### A target minimum direct gap among crystals that contain bismuth

Among 12 crystals that contain bismuth, we look for a minimum direct gap of 0.7 eV, within 0.1 eV. Calculations with LDA in FLEUR MaX-R8.1 handle one candidate at a time. The atomic positions and cells come from an earlier relaxation with PBE.

The following table lists the known mean atomic mass of each candidate:

```
candidate           mean atomic mass (u)
Li2NbBiO6 (R-3)                     41.2
KBiO2 (R-3m)                        70.0
AlGaBi2O6 (R-3)                     61.1
TlBiTeSe (C2/m)                    155.0
AlBi3O6 (R3)                        75.0
NaBiO2 (R-3m)                       66.0
LaAl2BiO6 (Imm2)                    49.8
TiZnBi2 (P3m1)                     132.8
KZr2BiO6 (P4/mmm)                   52.7
TlBiSeO (C2/m)                     127.1
LaAl2BiO6 (I-42m)                   49.8
LiTl2Bi3Se6 (C2/m)                 126.4
```

For crystals that contain bismuth, the mean atomic mass and the minimum direct gap tend to move in opposite directions. Earlier results show that a higher mean atomic mass mostly means a smaller minimum direct gap. The search follows that hint.

The first candidate is AlGaBi2O6. Its minimum direct gap comes out at 2.6 eV. That is too high, so the next candidate should have a higher mean atomic mass. The choice is TiZnBi2, whose mean atomic mass is 132.8 u. It gives 0.7 eV. That result is close enough to the target of 0.7 eV. The search ends with this crystal.